## Finding the pressure that gives Ta3VO10 (Pm) a specified density

At which pressure does the density of Ta3VO10 (Pm) come to 7.135 g/cm³, within 0.040 g/cm³? Calculations with PBEsol+U, carried out in SIESTA, are used to answer this. Only the settings 0, 3, 6 and 12 GPa are available for the runs.

The search begins at 0 GPa, where the result is 6.763 g/cm³. With the value too low, the choice of the next setting follows from physics: pressure raises the density. The run at 6 GPa gives 7.150 g/cm³. The target is thus met within the tolerance, and the search concludes after two runs. By interpolation between the runs, a value of exactly 7.135 g/cm³ corresponds to about 5.77 GPa.